### Tuning the minimum direct gap of AlGa3O6 (Cm) through the strain along [010] under uniaxial stress

At which strain along [010] under uniaxial stress does the minimum direct gap of AlGa3O6 (Cm) come to 2.890 eV, within 0.008 eV? This question is answered here with RPBE calculations in SIESTA 5.4.2. The crystal structures used here had already been relaxed with PBEsol before these calculations were carried out. Only the settings -2, -1, 0, +1 and +2 % were available for the runs.

At 0 %, the first calculation gives 2.848 eV.

As the value so far is too low and one run gives no direction, a second calculation at −1 % was carried out, with the result 2.887 eV. As this falls within the allowed deviation from 2.890 eV, the search stopped here, having taken two runs in total.